## Tuning the volume per atom of MgZnSiO4 (Imma) by strain along [010] under uniaxial stress

We want to find the strain along [010] under uniaxial stress at which the volume per atom of MgZnSiO4 (Imma) reaches 9.42 Å³, within 0.01 Å³. To answer this, we run calculations with rigid-ion Morse in LAMMPS. We can only run the calculations at -2.4, -1.2, 0, +1.2 and +2.4 %.

We begin with a run at 0 %, which gives 9.53 Å³. The current value is too high, and stretching a crystal usually gives it more volume. The next setting is therefore −2.4 %. It returns 9.42 Å³. The search stops here, with two runs in total, because this value matches 9.42 Å³ closely enough.